Here the question is which of 10 crystals of space group C2/m reaches a volume per atom of 11.06 Å³, within 0.40 Å³. We answer it by calculating one candidate after another with r2SCAN in the unnamed code. The following table gives the known mean atomic mass of all candidates.

```json
[
  {"candidate": "W5Mo3N8", "mean atomic mass (u)": 82.4},
  {"candidate": "Ni3Sn4", "mean atomic mass (u)": 93.0},
  {"candidate": "Y2ScAlO6", "mean atomic mass (u)": 34.6},
  {"candidate": "Mg2C3", "mean atomic mass (u)": 16.9},
  {"candidate": "Ta6Nb", "mean atomic mass (u)": 168.4},
  {"candidate": "Pd3Sn4", "mean atomic mass (u)": 113.4},
  {"candidate": "Mg2Ge3", "mean atomic mass (u)": 53.3},
  {"candidate": "In2O3", "mean atomic mass (u)": 55.5},
  {"candidate": "Al2O3", "mean atomic mass (u)": 20.4},
  {"candidate": "La2ScGaO6", "mean atomic mass (u)": 48.8}
]
```

For crystals of space group C2/m, earlier results link a higher mean atomic mass to a larger volume per atom in most cases, and the search relies on this link.

For the first candidate, Ta6Nb, the calculation gives 18.04 Å³. To bring the result down, the next candidate is Ni3Sn4, whose mean atomic mass of 93.0 u is lower. It gives 17.73 Å³. Too high, so we pick a crystal with a lower mean atomic mass. The choice is Mg2C3, at 16.9 u, which gives 10.84 Å³. This meets the target of 11.06 Å³, so this crystal is the one sought.